Among 12 films with (110) faces, I looked for one with an electron affinity of 4.201 eV to within 0.080 eV. The calculations were done with PBEsol+D3 in GPAW, one candidate at a time. Before these calculations, the structures had been relaxed with PBEsol. For reference, these are the band gaps of the candidates, known from earlier calculations:

```
candidate       crystal structure                    film  band gap (eV)
MgSe(110)             zinc blende                  10.5 Å          2.659
ZnSnP2(110)                 I-42d                   4.0 Å          1.113
BAs(110)              zinc blende                   6.8 Å          0.447
BP(110)               zinc blende                  12.8 Å          0.305
Cu4SeO(110)                 P-43m                   6.6 Å          0.553
InSb(110)                       –  9 Å, Sb at the surface          0.703
ZnS(110)              zinc blende                   7.6 Å          2.462
GaSb(110)             zinc blende                  17.3 Å          0.407
In2SbAs(110)                    –  9 Å, As at the surface          0.643
BPC2(110)                       –  11 Å, B at the surface          0.372
Na2ZnGeO4(110)             C222_1                  10.9 Å          2.679
SiC(110)              zinc blende         6.2 Å, H-capped          2.435
```

The choice was guided by earlier results for films with (110) faces, where those with a larger band gap mostly had a smaller electron affinity.

1. I started with InSb(110), which gave 3.867 eV.
2. The value is too low, so the next choice was BP(110), whose band gap is smaller at 0.305 eV. It came out at 5.203 eV.
3. Drawing a straight line through the last two results, the target should lie near a band gap of 0.604 eV. The closest remaining candidate is In2SbAs(110) (0.643 eV), which gave 4.097 eV.
4. The linear estimate from the last two results is a band gap of about 0.611 eV. The remaining candidate nearest to that is Cu4SeO(110), at 0.553 eV, and it gave 4.350 eV.

To answer your question: we did not find a match. The rule guiding the search, together with what we have computed, puts the band gap of the wanted crystal somewhere from 0.553 eV to 0.643 eV. None of the candidates we have not yet tried lies in that window. The nearest result was that of In2SbAs(110), with 4.097 eV.